Among 12 nitrogen interstitials, one was sought whose defect formation energy came to 3.5 eV, to within 0.2 eV. The candidates were calculated one by one with PBEsol, using Quantum ESPRESSO. The maximum shift of a host atom of each candidate was known from earlier calculations and is listed in the following table.

\begin{tabular}{lrrr}
\hline
candidate & crystal structure & defect & max. shift of a host atom (Å) \\
\hline
Ge3N4 & P6\_3/m & N interstitial, cell of 29 atoms & 0.81 \\
HfTi2CN2 & P-3m1 & N interstitial, cell of 25 atoms & 0.21 \\
AuPt & R-3m & N interstitial, cell of 33 atoms & 0.24 \\
MnCoNi6 & P4/mmm & N interstitial, cell of 33 atoms & 0.10 \\
InGaZnO4 & R3m & N interstitial, cell of 29 atoms & 0.70 \\
HfN & rock salt & N interstitial, cell of 33 atoms & 0.32 \\
AlNiCu & P3m1 & N interstitial, cell of 28 atoms & 0.14 \\
PtTe & R-3m & N interstitial, cell of 29 atoms & 0.29 \\
VMoN2 & P-6m2 & N interstitial, cell of 33 atoms & 0.60 \\
Hf & hcp & N interstitial, cell of 37 atoms & 0.02 \\
HfTiN2 & P4/mmm & N interstitial, cell of 33 atoms & 0.67 \\
WMo2C3 & P-6m2 & N interstitial, cell of 25 atoms & 0.57 \\
\hline
\end{tabular}

Previous results had indicated that, among nitrogen interstitials, a larger maximum shift of a host atom usually meant a higher defect formation energy, and candidates were chosen with this in view.

The first candidate was the N interstitial in AuPt, whose defect formation energy came out at 2.1 eV. Since the result was too low, the search moved to the N interstitial in PtTe, a crystal with a larger maximum shift of a host atom of 0.29 Å. Its value was 2.9 eV. A straight line through the last two results put the target at a maximum shift of a host atom of about 0.33 Å. Of the candidates left, the N interstitial in HfN came nearest, at 0.32 Å, and it gave 7.0 eV. After three runs, the search was brought to a close with no crystal found. The results gathered up to that point, read according to the guiding rule, placed the maximum shift of a host atom of the sought crystal between 0.29 Å and 0.32 Å. No remaining candidate had a value in that interval, and the closest result had been 2.9 eV for the N interstitial in PtTe.